For MoTeSe (R3m), we are looking for the number of layers that gives a band gap of 0.75 eV within 0.06 eV. Each run is an optB86b-vdW calculation in VASP 6.6.1. The crystal structures were relaxed beforehand with r2SCAN+D3(BJ). Runs are only possible at 1, 2, 3 and 4 layers.

The first run, at 3 layers, gives 0.21 eV. This falls short of the target, and a single run gives no direction, so we added a run at 4 layers. The result is 0.00 eV. Wrong direction. Switching to the other side, at 1 layer, we get 1.29 eV. Since the target falls between what we got at 1 layer and at 3 layers, the next run is at 2 layers, between the two. The result is 0.71 eV. We are now within the tolerance of the target, so no further runs are needed. In total the search took four runs.